# In2O3 (R-3c): adjusting share of In replaced by Sc to reach a chosen volume per atom

Task for In2O3 (R-3c): tune the share of In replaced by Sc until the volume per atom hits 12.905 Å³, within 0.060 Å³. All runs use MACE-MPA-0 in MACE. The only settings we can calculate are 0, 25, 50, 75 and 100 %.

We start at 75 % and get 12.310 Å³. That is too low, and one run does not show which way to go. A second run at 25 % gives 12.932 Å³. The result falls within the tolerance, and the search ends. For exactly 12.905 Å³, interpolation between runs suggests about 27.2 %.